Calculations with PBE in VASP are made, candidate by candidate, to find which of 10 crystals of space group P4/mmm reaches a density of 4.26 g/cm³ within 0.20 g/cm³. Known values of mean atomic mass for all candidates are given in the following table.

| candidate | mean atomic mass (u) |
|---|---|
| Si5Te | 44.7 |
| In3GeO2 | 74.8 |
| MoPbS4 | 71.9 |
| Cd3Cl2 | 81.6 |
| Zr5TiN6 | 49.0 |
| Ba2SnC6 | 51.7 |
| GaO4 | 26.7 |
| Lu4SiF | 124.5 |
| Nb2W | 123.2 |
| PtB | 102.9 |

A trend is known from earlier results for crystals of space group P4/mmm: a higher mean atomic mass mostly goes with a higher density. It is applied here to guide the choice. Calculation of the first candidate, GaO4, yields 2.49 g/cm³. With the result too low, Si5Te is calculated next, as its mean atomic mass of 44.7 u is higher. The value obtained is 4.11 g/cm³. The target of 4.26 g/cm³ is met, so this is the crystal that was looked for.